We run UPET 0.3.1 with PET-OMat-S on Co3Ni2Si10 (C2/m) and change the biaxial strain in the (001) plane until the density lands on 5.126 g/cm³, within 0.010 g/cm³. The runs are limited to -4.5, -3, -1.5 and 0 %, and nothing in between.

We begin with 0 %, which gives 4.938 g/cm³. Right now we are too low. Here the physics helps: stretching a crystal usually lowers its density. That points us to -1.5 %, which gives 4.998 g/cm³.

A straight line through our last two results says about -4.7 %. We pick -4.5 %, the setting nearest to it, and get 5.132 g/cm³. That falls inside the tolerance around the target, and we are done after three runs.